Selecting a crystal from crystals that contain arsenic by its Young's modulus

This search looks among 10 crystals that contain arsenic for one whose Young's modulus is 75.24 GPa within 2.00 GPa, calculating candidates one by one with PET-OMat-S in UPET 0.3.1.

Earlier calculations provide the mean nearest-neighbour distance for every candidate, as summarised below.

```
candidate    structure  mean nearest-neighbour distance (Å)
AlIn6As2N5         R3m                               2.2315
Ga2InAsP2           Cc                               2.4396
Ca4LiGaAs4          Cm                               2.6913
AlGaBAs3          P3m1                               2.2884
AlInBiAs          Pmm2                               2.6482
In5AsP3N          Imm2                               2.4896
Ni3PtAs8           R-3                               2.4148
AlIn6Sb5As2        R3m                               2.7435
AlGa2In3As6         C2                               2.5494
AlIn5SbAs4P         Pm                               2.6154
```

Among crystals that contain arsenic, a larger mean nearest-neighbour distance has mostly gone with a lower Young's modulus in earlier results, which helped direct the search. The first candidate is AlGaBAs3, whose Young's modulus comes out as 113.80 GPa. The result is above the target, so AlGa2In3As6, with a larger mean nearest-neighbour distance of 2.5494 Å, is calculated next and gives 75.62 GPa. This is the crystal that was sought, and the search ends here.